Calculations with WC in SIESTA are used to locate the biaxial strain in the (001) plane at which the strain normal to the plane of SiGe4Sn3 (Cm) reaches 0.403 % to within 0.080 %. Runs are limited to -1, -0.5, +0.5 and +1 %, and no intermediate settings are available.

Starting at +1 %, we obtain -0.757 %. Physically, a crystal that is stretched in a plane usually gets thinner across it. As the value so far is too low, the next run was made with -0.5 %, which yields 0.359 %. At -0.5 % we obtain 0.359 %, which meets the target. In total, two runs were needed.